Search among crystals that contain arsenic for a given minimum direct gap

Aim: find which of 13 crystals that contain arsenic has a minimum direct gap of 0.97 eV, within 0.05 eV. The minimum direct gap is calculated with LDA+SOC in GPAW 26.7.0, one candidate at a time. The crystal structures were relaxed beforehand with r2SCAN, a different method.

The table gives the known mean atomic mass of each candidate.

| candidate | structure | mean atomic mass (u) |
|---|---|---|
| Al3BAsP3 | Pmm2 | 32.45 |
| KSnAs | P6_3mc | 77.58 |
| Al3InAsP3 | Pmm2 | 45.45 |
| AlGa4As4P | Imm2 | 63.65 |
| Ga2AsP | Pmn2_1 | 61.34 |
| Al2InSbAs2 | Imm2 | 73.40 |
| AlInAsP | P3m1 | 61.92 |
| Al2InAs2P | Imm2 | 58.27 |
| Al3GaAsP3 | Pmm2 | 39.81 |
| GaAs | zinc blende | 72.32 |
| Al3SbAs2 | Cm | 58.76 |
| AlGa5As4P2 | Pmm2 | 61.44 |
| AlInAsP | Pmm2 | 61.92 |

Among crystals that contain arsenic, a higher mean atomic mass mostly goes with a smaller minimum direct gap, according to earlier results. We use this to choose the next candidate. First candidate: AlGa5As4P2. Its minimum direct gap comes out at 0.85 eV. Too low. So the next candidate has a lower mean atomic mass. This is Al2InAs2P, at 58.27 u. Result: 1.07 eV. A linear estimate places the target near a mean atomic mass of 59.71 u. The next candidate is Al3SbAs2 (58.76 u), the closest of those remaining, with a result of 0.99 eV. The run for Al3SbAs2 gives 0.99 eV. The target is met. Total: three runs.